Which of 9 crystals that contain platinum has a basal-plane phonon-limited resistivity at 300 K of 28.0 μΩ cm, within 0.7 μΩ cm? The basal-plane phonon-limited resistivity at 300 K is calculated with PBEsol in the unnamed code, one candidate at a time. Earlier calculations give the Drude plasma energy for every candidate. The values are as follows.

| candidate | structure | Drude plasma energy (eV) |
|---|---|---|
| Cu2PtRh | P4mm | 5.5 |
| Pt3Mo | I4/mmm | 5.3 |
| Pt5Mo | P-62m | 4.0 |
| AuPt3 | I4/mmm | 5.9 |
| LiPt | WC type | 6.9 |
| AgPt3 | I4/mmm | 5.3 |
| LaPt2B2C | I4/mmm | 4.9 |
| CuPt3 | I4/mmm | 4.9 |
| TiNbPtRu | P4mm | 3.9 |

For crystals that contain platinum, earlier results indicate that the basal-plane phonon-limited resistivity at 300 K is mostly lower where the Drude plasma energy is higher. This serves as a guide.

Starting with LiPt, the result is 3.2 μΩ cm. This is too low, so a crystal with a lower Drude plasma energy is next: LaPt2B2C, with 4.9 eV. It gives 28.1 μΩ cm. This crystal is the one sought, and the search ends.